I looked for a crystal among 10 crystals of space group Pm-3m whose elastic constant C12 is 20 GPa to within 2 GPa, computing one at a time with MACE-MPA-0 in MACE. Each candidate's mean nearest-neighbour distance, from earlier calculations:

| candidate | mean nearest-neighbour distance (Å) |
|---|---|
| AlFe3C | 2.0280 |
| Sc3InC | 2.4585 |
| Sc3GaO | 2.3687 |
| Ba3PN | 2.9157 |
| La3InN | 2.7700 |
| Sc3AlO | 2.3801 |
| Sc3InO | 2.4244 |
| La3MgO | 2.7604 |
| La3AlN | 2.7391 |
| Ba3ZnO | 2.9797 |

Among crystals of space group Pm-3m, those with a larger mean nearest-neighbour distance have mostly had a lower elastic constant C12 in earlier results. That guides which candidate to try. First candidate AlFe3C, result 122 GPa. Too high. A larger mean nearest-neighbour distance should help, so Ba3ZnO (2.9797 Å) comes next and yields 17 GPa. Joining the last two results by a straight line, the target falls at a mean nearest-neighbour distance of about 2.9525 Å. Next is Ba3PN, at 2.9157 Å: 19 GPa. This hits the target: Ba3PN at 19 GPa, after three runs in total.